### Screening crystals of two elements by minimum direct gap

We look for a crystal with a minimum direct gap of 0.8 eV within 0.1 eV among 8 crystals of two elements. Each candidate gets its own LDA+U calculation in SIESTA. All structures were relaxed with PBEsol before these calculations.

The candidates and their known mean atomic masses:

| candidate | structure | mean atomic mass (u) |
|---|---|---|
| GeO2 | P3_221 | 34.88 |
| SiO2 | P3_221 | 20.03 |
| TiO2 | I4_1/amd | 26.62 |
| SnO2 | P3_221 | 50.24 |
| TiO2 | Pbcn | 26.62 |
| Cu2O | Pn-3m | 47.70 |
| TiO2 | P3_221 | 26.62 |
| TiO2 | P3_121 | 26.62 |

For crystals of two elements, earlier results link a higher mean atomic mass mostly to a smaller minimum direct gap. We pick candidates with this in mind.

First we compute TiO2 (P3_121) and find a minimum direct gap of 3.9 eV.

Too high, so we turn to a higher mean atomic mass and pick Cu2O (47.70 u). The result is 0.8 eV.

The result satisfies the target 0.8 eV, so the search ends here. It takes two runs.